Target: an ionisation energy of 5.094 eV for P (single layer), with a tolerance of 0.005 eV. We vary the biaxial strain in its plane and calculate each case with PBE in GPAW. Any run has to use one of -1.6, -0.8, 0, +0.8 and +1.6 %. Settings in between are not available.

The first calculation is at 0 %, and it gives 5.049 eV. That is too low. One run does not tell us which way to go, so we try +0.8 % next and get 5.071 eV. Drawing a line through the last two points puts the target near +1.64 %. We take +1.6 %, the closest option, and get 5.091 eV. That lands within the tolerance around the target 5.094 eV, and we stop.